One of 10 crystals of space group Cmm2 is wanted with a density of 4.562 g/cm³, within 0.100 g/cm³. Candidates are calculated one at a time with PET-OMat-S, using UPET.

The table below lists the mean atomic mass of each candidate, which is already known.

| candidate | mean atomic mass (u) |
|---|---|
| Ti2NbVO8 | 30.63 |
| Zn2Hg3Pb3Se8 | 124.12 |
| LaGa4In2 | 92.49 |
| Hf2TiWO8 | 59.72 |
| IrRuW2O8 | 65.75 |
| HfTi2VO8 | 37.76 |
| IrRu2MoO8 | 51.53 |
| Nb2IrWO8 | 57.49 |
| ZrCo5IrGe6 | 77.99 |
| Ba3ZrTi2O9 | 49.53 |

Past results for crystals of space group Cmm2 suggest that a higher mean atomic mass mostly comes with a higher density. The search leans on that tendency when picking candidates.

First in line is Nb2IrWO8, with a calculated density of 7.949 g/cm³. That is too high, so the next candidate should have a lower mean atomic mass: HfTi2VO8, with 37.76 u. It gives 5.642 g/cm³. Since the value is above the target, the search moves to a crystal with a lower mean atomic mass, namely Ti2NbVO8 (30.63 u), which gives 4.529 g/cm³. The result sits close enough to the target to settle the matter, and the search ends with this crystal after three runs.